### Searching crystals of space group Pm-3m for a target elastic constant C11

The question is which of 9 crystals of space group Pm-3m has an elastic constant C11 of 419 GPa within 9 GPa. To answer it, we calculate the elastic constant C11 with PBE in GPAW 26.7.0, taking the candidates one by one. The following table summarises the mean nearest-neighbour distance for all candidates, as obtained in earlier calculations.

```
candidate,mean nearest-neighbour distance (Å)
Sc3TlC,2.4617
Sc3GaC,2.4240
Fe4C,2.0471
Sc3SnC,2.4512
Sc3AlC,2.4396
Ca3CO,2.4586
Sc3InC,2.4619
SrB6,1.9038
Ca3AsN,2.5832
```

Since earlier results for crystals of space group Pm-3m mostly pair a larger mean nearest-neighbour distance with a lower elastic constant C11, we can use the mean nearest-neighbour distance to steer the search among these candidates.

We start with Fe4C, whose elastic constant C11 comes out as 376 GPa.

To raise the result, a candidate with a smaller mean nearest-neighbour distance is selected: SrB6 (1.9038 Å), giving 414 GPa.

Since this is within the tolerance of the target, this crystal is the one we were looking for.